We look for the pressure at which the lattice parameter a of Nb (bcc) equals 3.2679 Å, allowing a tolerance of 0.0040 Å. The answer comes from calculations with PBEsol in VASP 6.6.1. Calculations are available only at the following settings: 0, 4, 8 and 16 GPa.

The first run, at 8 GPa, gives 3.2276 Å. Because pressure usually shortens the lattice parameters, a result that is too low tells us which side to search on. The next run uses 4 GPa and gives 3.2483 Å.

The last two results, joined by a straight line, reach the target at about 0.2 GPa. Taking the nearest available setting, 0 GPa, gives 3.2706 Å. Since this lies within the tolerance, the search is finished.